Target: bulk modulus of 45.97 GPa (tolerance 7.00 GPa). Candidates: 9 crystals that contain germanium. Method: LAK, VASP, one candidate per run.

For each candidate, the mean nearest-neighbour distance from earlier calculations is listed below.

<table>
<tr><th>candidate</th><th>structure</th><th>mean nearest-neighbour distance (Å)</th></tr>
<tr><td>HfSi2GeO8</td><td>Immm</td><td>1.8292</td></tr>
<tr><td>GeTe</td><td>rock salt</td><td>3.0545</td></tr>
<tr><td>SiGe</td><td>zinc blende</td><td>2.4322</td></tr>
<tr><td>GeTe</td><td>NiAs type</td><td>3.0781</td></tr>
<tr><td>Zr3GeO8</td><td>P-43m</td><td>1.9814</td></tr>
<tr><td>SiGe</td><td>R-3m</td><td>2.4175</td></tr>
<tr><td>TiGeO3</td><td>cubic perovskite</td><td>2.1119</td></tr>
<tr><td>Si3Ge</td><td>P-4m2</td><td>2.3869</td></tr>
<tr><td>ZrGeO3</td><td>cubic perovskite</td><td>2.2472</td></tr>
</table>

In earlier results for crystals that contain germanium, mean nearest-neighbour distance and bulk modulus mostly move in opposite directions: a larger mean nearest-neighbour distance means a lower bulk modulus. This informs which candidate is tried. HfSi2GeO8 is calculated first. Result: 265.67 GPa. Above target. A candidate with a larger mean nearest-neighbour distance is taken: GeTe (rock salt), mean nearest-neighbour distance = 3.0545 Å, giving 42.79 GPa. The result matches 45.97 GPa, so this crystal is the one sought. The search ends after two runs.